# A crystal with the target density among crystals of four elements

To find which of 9 crystals of four elements has a density of 3.896 g/cm³ within 0.080 g/cm³, I calculated the candidates one by one with N12-SX in VASP. The mean atomic mass of each candidate is already known and is listed in the following table.

| candidate | mean atomic mass (u) |
|---|---|
| In3AgAs2Se2 (P-4m2) | 95.0 |
| KLiZnTe2 (I-4m2) | 73.3 |
| Al3AgAs2Se2 (P-4m2) | 62.1 |
| Ca2MgPN (P4/mmm) | 29.9 |
| KLiHgTe2 (I-4m2) | 100.4 |
| KLiMgTe2 (I-4m2) | 65.1 |
| Ca2MgSbN (P4/mmm) | 48.0 |
| Ca2MgAsN (P4/mmm) | 38.7 |
| KLiCdTe2 (I-4m2) | 82.7 |

For crystals of four elements, earlier calculations show that the density mostly rises with the mean atomic mass: a higher mean atomic mass usually comes with a higher density. This guided my choice.

1. The first candidate is Ca2MgPN, whose density comes out as 2.710 g/cm³.
2. The value is below the target. Moving to a higher mean atomic mass, I calculated Al3AgAs2Se2, whose mean atomic mass is 62.1 u, and found 4.341 g/cm³.
3. A linear estimate from the last two points gives a mean atomic mass of about 53.3 u, so I chose Ca2MgSbN, whose mean atomic mass of 48.0 u is the nearest among the remaining candidates. This gives 3.910 g/cm³.

This crystal is therefore the one I was looking for.